We look for the biaxial strain in the (111) plane that gives Ca3SbN (Pm-3m) a band gap of 0.17 eV, within 0.01 eV, using PBEsol calculations in VASP 6.6.1. For this exercise, the available settings are limited to -3, -2, -1 and 0 %.

We start at 0 % and obtain 0.31 eV. Since the starting setting was an extreme one and its result came out too high, the search can only move in one direction. Trying -2 % gives 0.22 eV. The last two runs, joined by a straight line, point to about -3.1 %. At -3 %, the nearest setting available, the result is 0.17 eV. This meets the target: at -3 % the value is 0.17 eV, close enough to 0.17 eV, after three runs in total.